**A wanted transverse speed of sound among crystals that contain ruthenium**

Among 14 crystals that contain ruthenium, the one with a transverse speed of sound of 1.841 km/s, within 0.070 km/s, is sought. The transverse speed of sound is calculated for one candidate at a time, with SevenNet-l3i5 in SevenNet.

Values of mean nearest-neighbour distance from earlier calculations are available for all candidates. They are shown here.

\begin{tabular}{lrr}
\hline
candidate & structure & mean nearest-neighbour distance (Å) \\
\hline
Sr2TaRuO6 & P4/mmm & 2.14 \\
BaRuBi2 & I4/mmm & 3.09 \\
Al3CoNiRu & P-3m1 & 2.49 \\
Al2RuBiO6 & R3 & 1.95 \\
FeRuSiP & Pm & 2.31 \\
Al3NiPtRu & P4mm & 2.56 \\
Ru2SiGe & P2\_1 & 2.42 \\
FeNiRu2Si8 & R3m & 2.35 \\
IrRu & P-3m1 & 2.68 \\
Al4CuRu & I422 & 2.56 \\
NiRuGe2 & P4/mmm & 2.57 \\
Ti3Ru5 & Im-3m & 2.66 \\
RuSi & CsCl type & 2.55 \\
Co2RhRu & P3m1 & 2.51 \\
\hline
\end{tabular}

Earlier results for crystals that contain ruthenium show that those with a larger mean nearest-neighbour distance mostly have a lower transverse speed of sound. This is used to guide the choice.

1. A first calculation is made for FeRuSiP. It gives 3.451 km/s.
2. Too high a value is found. Next comes BaRuBi2, whose mean nearest-neighbour distance is larger, at 3.09 Å. The result is 1.351 km/s.
3. The result is too low. A smaller mean nearest-neighbour distance is therefore sought. IrRu is chosen (2.68 Å), and it gives 2.399 km/s.

Among the untried candidates, none has a mean nearest-neighbour distance between 2.68 Å and 3.09 Å. This interval is where the wanted crystal is expected, given the results so far and the search rule. The search is therefore ended without a hit. The closest value was 1.351 km/s, for BaRuBi2.